**Target formation energy search across crystals of space group I-42m**

This search covers 9 crystals of space group I-42m. The aim is a formation energy of −1.280 eV/atom, within 0.100 eV/atom, calculated with MACE-MPA-0 in MACE, one crystal after another. Earlier calculations give the volume per atom for each candidate, listed in the table below.

```
candidate   volume per atom (Å³)
SrCaZr2O6                   14.0
Al4Sb3P                     27.1
BaCaHf2O6                   14.0
Mg4SnPbP4                   21.8
BaCaZr2O6                   14.5
CaHf2PbO6                   13.7
BaZr2SnO6                   14.8
BeCdSn2As4                  25.7
BaCaTi2O6                   12.4
```

Among crystals of space group I-42m, a larger volume per atom mostly goes with a higher formation energy, according to earlier results. The search uses this to pick candidates.

Starting candidate Mg4SnPbP4. Result: −0.279 eV/atom.

Since the value is too high, we try BaCaZr2O6, which has a smaller volume per atom (14.5 Å³). Result: −3.352 eV/atom.

We need a higher value and turn to BaZr2SnO6, with a larger volume per atom of 14.8 Å³. It returns −2.928 eV/atom.

The search ends with no match after three runs. Judging by the results and the guiding rule, the wanted volume per atom lies between 14.8 Å³ and 21.8 Å³, but the untried candidates offer nothing there. The best result remains −0.279 eV/atom for Mg4SnPbP4.